How the share of Cl replaced by Br controls the effective electron mass of CsCdCl3 (cubic perovskite)

Here the task is to find which share of Cl replaced by Br gives CsCdCl3 (cubic perovskite) an effective electron mass of 0.22 mₑ, within 0.01 mₑ, and LDA calculations in VASP 6.6.1 do the work. The crystal structures were relaxed beforehand with r2SCAN, and these calculations start from those structures. Keep in mind, though, that runs are possible at 0, 33.3, 66.7, 83.3 and 100 % and nowhere in between.

Our opening run at 100 % yields 0.13 mₑ. An extreme setting was tried first, and its value is too low. The search therefore moves to the remaining side, starting with 83.3 %, which yields 0.14 mₑ. That moved the right way but not far enough, so we go further, to 66.7 %, and get 0.16 mₑ. We're heading in the right direction, just not far enough yet. Going on to 33.3 % gives 0.19 mₑ. Since the last step went the right way without reaching the target, 0 % is next, and it gives 0.22 mₑ. That is within the tolerance of the target, so the search stops here.